To find which of 13 crystals that contain gallium has a minimum direct gap within 0.100 eV of 1.936 eV, I calculated the candidates in turn with PBE, using Quantum ESPRESSO. Here is the formation energy for each candidate, taken from earlier calculations:

| candidate | structure | formation energy (eV/atom) |
|---|---|---|
| Al4Ga3BN8 | Pm | -0.879 |
| Ga2AsP | C2/m | -0.251 |
| Al3GaIn2P2N4 | P1 | -0.500 |
| MgGa2O4 | spinel | -2.109 |
| AlGa2InO6 | P-3m1 | -1.912 |
| AlGaO3 | R32 | -2.370 |
| Cs2Ga2SO3 | R-3m | -1.506 |
| GaInO3 | R-3c | -1.571 |
| Y3GaO6 | R3 | -3.029 |
| NbGaSn2O6 | P4/mmm | -1.737 |
| Ga2SiO5 | Pnnm | -2.166 |
| Al3Ga3In2N8 | Pm | -0.604 |
| GaBSbP | R3m | -0.045 |

The choice was guided by earlier results on crystals that contain gallium: those with a higher formation energy mostly have a smaller minimum direct gap.

First up was Y3GaO6, at 4.210 eV.

The result exceeded the target, and a candidate with a higher formation energy was chosen, Cs2Ga2SO3 at -1.506 eV/atom. This gave 1.932 eV.

So this one fits, and I did not need to look further.